The question is at which biaxial strain in the (0001) plane the mean nearest-neighbour distance of AlIn2Sb2As (P3m1) reaches 2.6573 Å, within 0.0020 Å. Calculations with r2SCAN in VASP answer it. Runs are available only at -1.2, 0, +1.2 and +2.4 %.

Run one is at +2.4 % and gives 2.6721 Å. The last result was too high. The next setting was chosen on the side indicated by a known effect. That effect is that stretching a crystal usually moves its atoms apart. With +1.2 %, the value is 2.6586 Å. The search finished after two runs. The last result is within the tolerance.